## Finding the right pressure for a chosen density in V3Si (Pm-3n)

We look for the pressure that gives V3Si (Pm-3n) a density of 6.11 g/cm³, within 0.02 g/cm³. Each run is an r2SCAN calculation in the unnamed plane-wave code. Runs were possible at a fixed set of settings only. These were 0, 3, 6, 9 and 12 GPa.

We start at 0 GPa. The result is 5.87 g/cm³. It is known that pressure raises the density. With the value too low, the search turns to 6 GPa. The result there is 6.04 g/cm³. Draw a straight line through the last two points. It reaches the target near 8.5 GPa. At 9 GPa, the nearest option, the result is 6.11 g/cm³. That is within the tolerance, and the search ends.